Task: find the share of Ga replaced by Al at which the volume per atom of Ga3Sb3As4P2 (Cm) reaches 24.304 Å³, within 0.005 Å³. Calculations with rev-vdW-DF2 in VASP answer this. Only the following settings are available for runs: 0, 33.3, 66.7 and 100 %.

Starting at 100 % gives 24.395 Å³. The first run already used a setting at the end of the range, and its value came out too high. That leaves only the settings on one side of it, so the next run uses 66.7 %. It gives 24.347 Å³. From a straight line through the last two points, the target lies near 37 %. At 33.3 %, the nearest setting, the result is 24.325 Å³. A straight-line estimate gives about 1 %. The nearest setting, 0 %, yields 24.302 Å³. With this result inside the tolerance, the search ends. It took four runs.